# Finding the right share of W replaced by Nb for a chosen lattice parameter a in W3Mo2 (Fmmm)

We look for the share of W replaced by Nb that gives W3Mo2 (Fmmm) a lattice parameter a of 3.1443 Å, within 0.0005 Å. Each run is a PBEsol calculation in the unnamed code. Runs were possible at a fixed set of settings only. These were 0, 4.76, 8.33 and 16.67 %.

A first calculation at 4.76 % gives 3.1458 Å. That is too high. One run does not show which way to go, so we try 8.33 %. It gives 3.1496 Å. That step went the wrong way. So we try 0 %, on the other side. It gives 3.1434 Å. So the search stops here. The results for 0 % and 4.76 %, which are neighbours, enclose 3.1443 Å. Still, neither is within the tolerance. The closer result belongs to 0 %: 3.1434 Å. A straight line between the two would meet the target at about 1.8 %.